**A search through crystals of space group Cm for a specific bulk modulus**

Out of 12 crystals of space group Cm, the goal is one with a bulk modulus of 54.48 GPa, within 6.00 GPa. Candidates are calculated one after another with SevenNet-0 in SevenNet.

Earlier calculations give the following mean nearest-neighbour distances for the candidates:

```json
[
  {"candidate": "NbAsP", "mean nearest-neighbour distance (Å)": 2.5223},
  {"candidate": "Zn2Al3GaO8", "mean nearest-neighbour distance (Å)": 1.9174},
  {"candidate": "NaMn2HO5", "mean nearest-neighbour distance (Å)": 1.7586},
  {"candidate": "In6SbAs4P", "mean nearest-neighbour distance (Å)": 2.6521},
  {"candidate": "YSc4AlInN7", "mean nearest-neighbour distance (Å)": 2.1945},
  {"candidate": "Ga5InSb3As3", "mean nearest-neighbour distance (Å)": 2.5627},
  {"candidate": "AlWB3", "mean nearest-neighbour distance (Å)": 2.0209},
  {"candidate": "Ba3Al2SnO8", "mean nearest-neighbour distance (Å)": 2.0548},
  {"candidate": "Mg2Zn3O5", "mean nearest-neighbour distance (Å)": 1.9954},
  {"candidate": "ZnCd4HgS6", "mean nearest-neighbour distance (Å)": 2.5029},
  {"candidate": "Si5C7", "mean nearest-neighbour distance (Å)": 1.7192},
  {"candidate": "Ga7As2P3N2", "mean nearest-neighbour distance (Å)": 2.2295}
]
```

What helps in picking candidates is that, for crystals of space group Cm, earlier results mostly pair a larger mean nearest-neighbour distance with a lower bulk modulus. Starting with Mg2Zn3O5, the result is 122.42 GPa. We are above the target, so I chose Ga7As2P3N2, which has a larger mean nearest-neighbour distance (2.2295 Å). The calculation gives 66.54 GPa. That is too high, so the next candidate should have a larger mean nearest-neighbour distance: ZnCd4HgS6, with 2.5029 Å. It gives 54.34 GPa. So this crystal is the one, found after three runs.